The task is to find, among 13 films that contain nickel, one with a density of states near the Fermi level of 0.47 states/eV per atom within 0.03 states/eV per atom. Candidates are calculated one by one with PBE in Quantum ESPRESSO 7.5. From earlier calculations, the candidates have the following values of mean nearest-neighbour distance:

```
candidate       crystal structure    film  mean nearest-neighbour distance (Å)
Fe3Ni2(100)                  C2/m  17.4 Å                                 2.41
VCoNiSi6(100)                I4mm   7.2 Å                                 2.34
NiB(001)                     Cmcm  10.4 Å                                 1.94
Ni2Ge(001)                   Pnma  14.6 Å                                 2.39
CoNiAs2(11-20)              P-3m1   3.6 Å                                 2.32
NiPdBi2(11-20)              P-3m1   8.5 Å                                 2.68
Al5Ni3Cu2(110)             P4/mmm   4.1 Å                                 2.48
CoNiIrSi6(100)               I4mm   5.8 Å                                 2.31
NiPtGe2(110)               Pmc2_1  12.4 Å                                 2.41
Fe4Ni(010)                   Fmmm   4.0 Å                                 2.41
CoNi2Si6(001)                Immm  17.1 Å                                 2.32
FeNi(11-20)                  R-3m   7.5 Å                                 2.43
TiNiWMo(110)                F-43m   6.6 Å                                 2.60
```

Earlier results for films that contain nickel show that those with a larger mean nearest-neighbour distance mostly have a higher density of states near the Fermi level. This guides the choice among the candidates.

The calculation for Ni2Ge(001) comes first and yields 0.54 states/eV per atom.

This is too high, so the next candidate has a smaller mean nearest-neighbour distance: VCoNiSi6(100), at 2.34 Å. It gives 0.47 states/eV per atom.

This is the crystal that was looked for, and the search stops here.